## Finding a crystal with a chosen density among crystals that contain platinum

I want to find, among 9 crystals that contain platinum, one with a density of 8.0 g/cm³, within 0.1 g/cm³. I compute the candidates one after another with rev-vdW-DF2 in VASP.

For every candidate I already have the mean atomic mass:

<table>
<tr><th>candidate</th><th>mean atomic mass (u)</th></tr>
<tr><td>Pt3SnS8 (C2/m)</td><td>80.0</td></tr>
<tr><td>TiPtSe2S2 (P-3m1)</td><td>77.5</td></tr>
<tr><td>PdPtSe2S2 (Pc)</td><td>87.3</td></tr>
<tr><td>PtSn2Se5S (Cm)</td><td>95.5</td></tr>
<tr><td>PtMoSe4 (C2/m)</td><td>101.2</td></tr>
<tr><td>PtTeS (P-6m2)</td><td>118.2</td></tr>
<tr><td>HfPtMoSe6 (R3)</td><td>104.8</td></tr>
<tr><td>VPtS4 (P-3m1)</td><td>62.4</td></tr>
<tr><td>VPtSe3S (P3m1)</td><td>85.8</td></tr>
</table>

Guide for the search: among crystals that contain platinum, earlier results show that a higher mean atomic mass mostly comes with a higher density.

1. I start with PtTeS. Its density comes out as 9.2 g/cm³.
2. The value is above the target. I move to PtMoSe4, whose mean atomic mass is lower (101.2 u), and obtain 8.0 g/cm³.

That matches the target of 8.0 g/cm³ within the tolerance, and I stop after two runs.